## Locating a target ionisation energy among films that contain oxygen

Suppose we need a crystal with an ionisation energy of 2.4 eV, within 0.1 eV, from a set of 11 films that contain oxygen. Calculations with r2SCAN in the unnamed plane-wave code are done for one candidate after another.

Earlier calculations give the mean nearest-neighbour distance for every candidate, as listed in the following table.

| candidate | crystal structure | film | mean nearest-neighbour distance (Å) |
|---|---|---|---|
| Li2VO2F(110) | C2/m | 7.9 Å | 1.91 |
| Ba4P2O(110) | Cmce | 13.0 Å | 2.82 |
| ZnCdO2(110) | – | 9 Å, Cd at the surface | 2.16 |
| SrCu2O3(100) | Cmmm | 7.8 Å | 1.98 |
| ScZnAlO4(11-20) | R3m | 6.4 Å | 1.88 |
| PbSO3(010) | P2_1/m | 8.0 Å | 1.73 |
| KLaHf2O6(100) | I-42m | 8.5 Å | 2.12 |
| LaYO3(11-20) | P-3m1 | 7.5 Å | 2.24 |
| InCuO2(11-20) | R-3m | 5.0 Å | 1.88 |
| SrTiO3(100) | I4/mcm | 5.5 Å | 1.96 |
| MgSb2O6(100) | P4_2/mnm | 4.7 Å | 1.93 |

The choice is guided by a trend seen in earlier results for films that contain oxygen: a larger mean nearest-neighbour distance mostly comes with a lower ionisation energy. The search opens with SrTiO3(100), whose ionisation energy is 5.7 eV. The result is too high. Following the rule of thumb, we pick LaYO3(11-20), which has a larger mean nearest-neighbour distance of 2.24 Å, and obtain 4.3 eV. Being above the target, this points to a larger mean nearest-neighbour distance, so we try Ba4P2O(110) at 2.82 Å. It yields 2.4 eV. That settles the search: this crystal is the one that was looked for.